# Search over biaxial strain in the (010) plane for a target mean nearest-neighbour distance of FeNiB (Fmmm)

For FeNiB (Fmmm), the biaxial strain in the (010) plane is sought at which the mean nearest-neighbour distance equals 2.122 Å to within 0.002 Å. The runs were made in VASP 6.6.1 with PBE. The runs are limited to -3, -2, -1 and 0 %, and no other settings can be calculated.

A first run was made at -3 %, giving 2.103 Å. With the value so far being too low, the search is moved towards -1 %, because stretching a crystal usually moves its atoms apart. This run gives 2.123 Å. The value is accepted, since it falls within the tolerance of the target. The search ends after two runs. The setting that would give exactly 2.122 Å is estimated at about -1.10 % by interpolation between the runs.